## On the biaxial strain in the (001) plane required for a given in-plane stress in HfTiGe2 (Pmma)

The aim is to find the biaxial strain in the (001) plane at which HfTiGe2 (Pmma) has an in-plane stress of 2.99 GPa, to within 0.40 GPa. Calculations were carried out with PBE in GPAW. The setting may take the values -1.5, -0.75, +0.75 and +1.5 % and no others.

A first calculation at +0.75 % gives a value of 1.79 GPa. So far the value is too low. It is known that more stretching needs more tensile stress. The search therefore continues with +1.5 %, and the result is 3.24 GPa. The tolerance is satisfied with this run, which concludes the search after two runs. If the results are interpolated, the exact value of 2.99 GPa is expected at about +1.371 %.